## The lattice parameter a of crystals of space group F-43m that contain rhodium: a screening

Among 8 crystals of space group F-43m that contain rhodium, we look for one that reaches a lattice parameter a of 5.90 Å, within 0.02 Å, calculating each candidate with PET-OMAD-S in UPET. Each candidate comes with a known mean atomic mass, as listed below:

| candidate | mean atomic mass (u) |
|---|---|
| LiMgRhSn | 63.2 |
| Li2GaRh | 46.6 |
| Li2InRh | 57.9 |
| Li2AlRh | 35.9 |
| ZnCuRh4O8 | 47.8 |
| LiPdRhBi | 106.3 |
| LiCuRhBi | 95.6 |
| LiPtRhBi | 128.5 |

To choose among the candidates, the search uses what earlier results show for crystals of space group F-43m that contain rhodium, namely that a higher mean atomic mass mostly comes with a larger lattice parameter a.

For LiCuRhBi, the first candidate, the calculated lattice parameter a is 6.30 Å. A lower mean atomic mass should bring the value down, so we try LiMgRhSn (63.2 u) and find 6.34 Å. The value for LiMgRhSn moves the wrong way. Clearly the mean atomic mass is not all that counts. Since the value is too high, we choose Li2GaRh, with a lower mean atomic mass of 46.6 u. The calculation gives 5.91 Å. That matches the target of 5.90 Å, and the search stops after three runs.